What we set out to find was the thickness of a film with (110) faces that brought the minimum direct gap of ZnTe (zinc blende) to 1.49 eV within 0.05 eV, using PBEsol calculations in GPAW 26.7.0. All the crystal structures had been relaxed beforehand with PBE, and those were the structures the calculations used. Only the settings 4.4, 8.7, 13.1 and 17.5 Å are admissible for the calculations.

We started at 17.5 Å and got 1.36 eV.
That first run, at the outermost setting, gave a value that was too low. Nothing lay past it, so we went the other way to 8.7 Å, and the result was 1.70 eV.
Since 8.7 Å and 17.5 Å bracketed the target, we ran at 13.1 Å, in between, and got 1.48 eV.
This result was close enough to the target of 1.49 eV, and the search ended after three runs.